This part of the data set looks for a crystal among 8 crystals that contain titanium whose transverse speed of sound is 3.9 km/s, to within 0.1 km/s. Candidates are calculated one after the other with PBEsol in VASP.

Each candidate's mean atomic mass was already known, and these values are collected below.

| candidate | mean atomic mass (u) |
|---|---|
| Ba2TiNbO6 (Fm-3m) | 51.1 |
| TiTaW2 (P4/mmm) | 149.1 |
| Ti3MoSi2 (P-3m1) | 49.3 |
| TiNb (Cmmm) | 70.4 |
| SrTiAl2O6 (P4/mmm) | 28.5 |
| Ti2In (P6_3/mmc) | 70.2 |
| Ti2NbGe6 (C222) | 69.4 |
| LiTiAlPd (F-43m) | 47.1 |

Earlier results for crystals that contain titanium show that those with a higher mean atomic mass mostly have a lower transverse speed of sound, and this guided the choice of candidates. Calculating Ba2TiNbO6 first yields a transverse speed of sound of 4.1 km/s. That result is too high, so the next candidate is a crystal with a higher mean atomic mass: Ti2NbGe6, whose mean atomic mass is 69.4 u. It gives 3.8 km/s. This crystal is the one that was looked for, and the search stopped here.